There are 11 candidates, all of them crystals that contain indium. We want one with an effective electron mass of 0.88 mₑ, accurate to 0.03 mₑ. The calculations use rev-vdW-DF2, run in VASP. Before these calculations, all structures had been relaxed with PBEsol.

Before starting, we collect the band gap of each candidate. These results come from earlier calculations and appear in the table below.

```
candidate   structure  band gap (eV)
In2S3              Cc            1.5
Sc2AlIn3N6         Cm            1.3
InAlN2            R3m            0.9
ScInN2            R3m            1.3
AlInO3            R3c            2.5
Y2Ga3InN6        P31m            1.0
GaInC3N6          R3c            2.0
ScInN2           Pmmn            1.8
ScIn5N6            Cm            0.5
ScAlInN3         P3m1            1.7
ScInO3       P6_3/mmc            2.4
```

We can use a trend found in earlier results for crystals that contain indium. In these crystals, the effective electron mass is mostly larger where the band gap is larger. That guides our choice.

The search begins with ScIn5N6, which gives 0.09 mₑ. The last result lies below the target. We pick GaInC3N6, since its band gap of 2.0 eV is larger. Its result is 0.92 mₑ. A straight line through the last two results puts the target at a band gap of about 1.9 eV. Of the remaining crystals, ScInN2 (Pmmn) comes nearest, with 1.8 eV. It gives 0.87 mₑ. The value matches the target within the tolerance. This crystal is the one sought, found after three runs.